Ta2MoO8 (Cmm2): matching a target minimum direct gap by varying the pressure

The question was at which pressure the minimum direct gap of Ta2MoO8 (Cmm2) reached 1.504 eV, within 0.009 eV. We answered it with optB88-vdW calculations in CP2K 2026.2. The answer had to come from runs at 0, 5, 10 and 15 GPa. Those were the only settings allowed.

At 0 GPa, the first run gave 1.439 eV. The first run had used the setting at one end of the range. Its result was too low. Only settings on one side were left. The next was 10 GPa. It gave 1.566 eV. A straight line through the last two runs reached the target at about 5.1 GPa. The nearest available setting was 5 GPa. It gave 1.501 eV. The result was close enough to the target of 1.504 eV. The search ended after three runs.